Searching crystals that contain aluminium for a target transverse speed of sound

Among 12 crystals that contain aluminium, the question is which has a transverse speed of sound of 3.294 km/s, within 0.100 km/s. To answer it, candidates are calculated in turn with PET-OMat-S in UPET. Before the search begins, the mean atomic mass is already available for every candidate, as shown below.

| candidate | structure | mean atomic mass (u) |
|---|---|---|
| CrAlB3 | Cm | 22.3 |
| Al5FeCu4 | P4/mmm | 44.5 |
| Al6NiRh2Ru3 | Cmmm | 60.8 |
| AlNi3 | Cu3Au type | 50.8 |
| Al2FeBiO6 | R3 | 41.5 |
| Al2Ga6AsP7 | P3m1 | 47.8 |
| AlIn2P3 | I-4m2 | 58.3 |
| HfAl | P4/mmm | 102.7 |
| Sc2AlGaN4 | R3m | 30.3 |
| Al4GaInAs6 | C222 | 61.8 |
| Zn3Al5Au4 | P-42m | 93.2 |
| NbAl | Cmmm | 59.9 |

For crystals that contain aluminium, previous results suggest a simple guide: where the mean atomic mass is higher, the transverse speed of sound is mostly lower. The candidates are picked with this in mind.

1. The first calculation, for Al2Ga6AsP7, gives a transverse speed of sound of 3.532 km/s.
2. The value is too high. A higher mean atomic mass should help, so AlIn2P3 (58.3 u) is next. Its result is 3.017 km/s.
3. A linear estimate from the last two results places the target near a mean atomic mass of 52.7 u. The closest remaining candidate is AlNi3, at 50.8 u. It gives 3.344 km/s.

The search ends with this crystal, after three runs.